The task is to find, among 11 crystals that contain cadmium, a crystal whose volume per atom is 23.1 Å³, with a tolerance of 0.9 Å³. Each candidate is calculated in turn using r2SCAN in VASP. The table below gives the mean atomic mass of each candidate, which is known in advance.

| candidate | mean atomic mass (u) |
|---|---|
| ZnCd3Se4 (P2_1) | 89.81 |
| CdSn4Te3S2 (I4mm) | 103.42 |
| Sc2CdO4 (I-4) | 38.05 |
| CdPbSe2 (P-4m2) | 119.39 |
| Al2CdS2O2 (Imma) | 37.50 |
| InCdSbTe (R3m) | 119.15 |
| CaCd3C4O12 (P-1) | 30.87 |
| CdTiO3 (cubic perovskite) | 41.65 |
| Ga2CdS4 (Ama2) | 54.30 |
| CdSiSb2 (I-42d) | 96.00 |
| Cd4TeSe2S (Pmmm) | 95.91 |

Earlier results for crystals that contain cadmium show that those with a higher mean atomic mass mostly have a larger volume per atom. This guides the choice of the next candidate.

First, Sc2CdO4 is calculated, giving 17.1 Å³.

Since the value falls short of the target, the next candidate should have a higher mean atomic mass. This is Ga2CdS4, at 54.30 u, which yields 22.9 Å³.

This is the crystal that was sought, so the search stops after two runs.